The biaxial strain in the (001) plane required for a chosen strain normal to the plane in GeSnO3 (C2/m)

The problem is to find the biaxial strain in the (001) plane at which the strain normal to the plane of GeSnO3 (C2/m) reaches 0.385 %, within 0.060 %. Calculations with PET-OMat-S+D3(BJ) in UPET are used to answer it. Only the settings -1.5, -0.75, +0.75 and +1.5 % may be used for runs. Intermediate values are not accessible.

The first run, at +0.75 %, gives -0.218 %.
As the value found so far is too low and a crystal that is stretched in a plane usually gets thinner across it, the search continues with -1.5 %. The result at this setting is 0.556 %.
Drawing a straight line through the two most recent points, we expect the target at roughly -1.00 %. The closest setting we can use is -0.75 %. It gives 0.248 %.
The settings -1.5 % and -0.75 % are neighbours, and their results bracket the target of 0.385 %. Neither result, however, lies within the tolerance. The closer of the two is -0.75 %, with 0.248 %. A straight line between the two results reaches the target at about -1.08 %.

The table that follows records each of the preceding runs, listed in the order in which they were carried out.

```
strain (%)  normal strain (%)
0.75                   -0.218
-1.5                    0.556
-0.75                   0.248
```